Selection of a crystal by Young's modulus from crystals that contain silver

The target was a Young's modulus of 117.30 GPa, within 3.00 GPa, among 9 crystals that contain silver. Calculations used PET-OMat-S in UPET 0.3.1, one candidate at a time.

Each candidate's formation energy, as obtained in earlier calculations, is given in the following table.

| candidate | formation energy (eV/atom) |
|---|---|
| In2NiAg (Heusler) | 0.038 |
| Ni2CuAg (Amm2) | 0.183 |
| CoCu4Ag2Rh (P4/nmm) | 0.213 |
| ZnAgAuGeTe4 (P2) | −0.175 |
| In3NiAg (P3m1) | −0.057 |
| CoAg (WC type) | 0.441 |
| Cu2AgRh (Pmm2) | 0.166 |
| Li2TlAg (Heusler) | −0.239 |
| Ag3BiS3 (R3c) | −0.149 |

Earlier data on crystals that contain silver linked a higher formation energy with a higher Young's modulus in most cases. This relation, limited to crystals that contain silver, directed the search. For Li2TlAg, the first candidate, the result was 35.05 GPa. Below target, so the search moved to a higher formation energy: CoCu4Ag2Rh (0.213 eV/atom) gave 107.90 GPa. Too low. A higher formation energy was sought, and CoAg, at 0.441 eV/atom, gave 116.22 GPa. This crystal met the target, so the search stopped here.